We search 12 crystals that contain mercury for one with a formation energy of -2.83 eV/atom, give or take 0.04 eV/atom, running PBE+D3 in SIESTA for one candidate at a time.

The table below gives the mean atomic mass, known in advance, for each candidate.

| candidate | structure | mean atomic mass (u) |
|---|---|---|
| CdHgSeS | R3m | 106.0 |
| Cd2HgTe3 | P3m1 | 134.7 |
| Zn2HgS3 | P6_3mc | 71.3 |
| CaHgF4 | Cmmm | 52.8 |
| CdHgTeS | R3m | 118.2 |
| Hg8Te2Se3S3 | P3m1 | 137.1 |
| ZnHgSe2 | P3m1 | 106.0 |
| MgHgS2 | P-4m2 | 72.3 |
| Cd5HgSe4S2 | P3m1 | 95.2 |
| HgCdSe2 | P3m1 | 117.7 |
| Cd5Hg3Te8 | Cm | 136.5 |
| MgHgBr4 | P-4m2 | 90.8 |

Earlier results for crystals that contain mercury show that those with a higher mean atomic mass mostly have a higher formation energy. This guides the choice of candidates.

We start with Zn2HgS3 and get -0.78 eV/atom. Since the value is too high, we try CaHgF4, which has a lower mean atomic mass (52.8 u). Result: -2.81 eV/atom. That settles it. This crystal is the one sought, found after two runs.